Searching crystals of space group Amm2 that contain germanium for a target density of states near the Fermi level

This page follows a search among 9 crystals of space group Amm2 that contain germanium for a density of states near the Fermi level of 0.229 states/eV per atom, within 0.030 states/eV per atom. Each candidate gets its own PBE calculation in SIESTA. We start from the volume per atom of each candidate, which earlier calculations provide. These values appear in the table below.

\begin{tabular}{lr}
\hline
candidate & volume per atom (Å³) \\
\hline
Ti3NiPd2Ge3 & 15.4 \\
Co5PdSiGe2 & 12.6 \\
Si2Ge3Sn2C & 22.6 \\
La2AuSi3Ge3 & 22.2 \\
ScNbGe2 & 18.3 \\
CoPd3Ge2 & 15.2 \\
Nb2Si2Ge3C & 19.3 \\
PdPt5SiGe2 & 15.5 \\
Ti2TaPd3Ge3 & 16.0 \\
\hline
\end{tabular}

We choose candidates using a trend from earlier results for crystals of space group Amm2 that contain germanium: where the volume per atom is larger, the density of states near the Fermi level is mostly lower. First comes Nb2Si2Ge3C, with a result of 0.682 states/eV per atom. We need a lower result, so we take Si2Ge3Sn2C, with a larger volume per atom of 22.6 Å³. The calculation gives 0.225 states/eV per atom. This crystal meets the target of 0.229 states/eV per atom, so the search ends after two runs.